**Matching a target volume per atom of GeC (P3m1) through adjustment of the biaxial strain in the (0001) plane**

The aim is to determine the biaxial strain in the (0001) plane at which the volume per atom of GeC (P3m1) reaches 11.99 Å³ to within 0.03 Å³. The question is addressed through calculations with r2SCAN+rVV10 in VASP. Runs were possible at -3, -2, -1 and 0 % only, and the discussion below is confined to these settings.

The search begins at 0 %, where the result is 12.69 Å³. At -2 %, the calculation gives 12.23 Å³. This setting was selected because the preceding value was too high and because stretching a crystal usually gives it more volume. A straight line through the last two results reaches the target at about -3.0 %. The nearest available setting is -3 %, which gives 11.99 Å³. With this result, the target of 11.99 Å³ is met within the tolerance, and the search concludes after three runs.